Using PBEsol in the unnamed plane-wave code, we calculate the density of states near the Fermi level of 8 films with (100) faces that contain fluorine one at a time until we find one that reaches 0.31 states/eV per atom within 0.01 states/eV per atom.

Each candidate's mean nearest-neighbour distance is already available from earlier calculations, and the table below sets these values out.

| candidate | crystal structure | film | mean nearest-neighbour distance (Å) |
|---|---|---|---|
| Mn3Co3Cl2F10(100) | – | 10 Å, Cl at the surface | 2.08 |
| Mn3Co3Br2F10(100) | – | 10 Å, Br at the surface | 2.09 |
| Sr2Fe2Se2OF2(100) | I4/mmm | 8.0 Å | 2.29 |
| Li4VFeO4F2(100) | – | 9 Å, Fe at the surface | 1.91 |
| CsAgF3(100) | I4/mcm | 9.5 Å | 2.24 |
| Li4VMnO4F2(100) | – | 9 Å, Mn at the surface | 1.91 |
| Mg3Fe3Br2F10(100) | – | 10 Å, Br at the surface | 2.07 |
| Cs2NF(100) | Imm2 | 5.6 Å | 2.47 |

For films with (100) faces that contain fluorine, earlier results suggest that the mean nearest-neighbour distance and the density of states near the Fermi level tend to rise together: a larger mean nearest-neighbour distance mostly comes with a higher density of states near the Fermi level. This helps us choose among the candidates. For the first candidate, Mg3Fe3Br2F10(100), the density of states near the Fermi level comes to 0.58 states/eV per atom. This is too high, so a crystal with a smaller mean nearest-neighbour distance is chosen next: Li4VFeO4F2(100), with a mean nearest-neighbour distance of 1.91 Å. It gives 0.31 states/eV per atom. The result lies close enough to the target of 0.31 states/eV per atom, and this crystal is therefore the one sought.